To determine the pressure that gives GeSb2Te2Se2 (I-4m2) a lattice parameter a of 5.808 Å (within 0.006 Å), I performed calculations with LDA in SIESTA. The available data are limited to the settings 0, 1, 2 and 4 GPa.

A first calculation at 0 GPa yields 5.868 Å.

It is known that pressure usually shortens the lattice parameters. With the current value too high, this points me towards 2 GPa, where the result is 5.807 Å. That is close enough to 5.808 Å, and the search is complete.